The aim of this part of the work was to locate the biaxial strain in the (001) plane for which the density of Ga2HgSe4 (I-4) equals 5.90 g/cm³ within a tolerance of 0.01 g/cm³. The calculations were carried out with r2SCAN in VASP 6.6.1. Since runs are possible only at -2, -1, 0, +1 and +2 %, the answer is restricted to these values.

The search started from -2 %, which gives a value of 6.06 g/cm³. It is known that stretching a crystal usually lowers its density. As the current result was too high, this pointed to -1 % as the next setting, and the run there gave 6.00 g/cm³. A straight line through the last two results reaches the target at about +0.7 %. The nearest available setting is +1 %, which gives 5.90 g/cm³. This is close enough to the target of 5.90 g/cm³ to fall within the tolerance, which ended the search.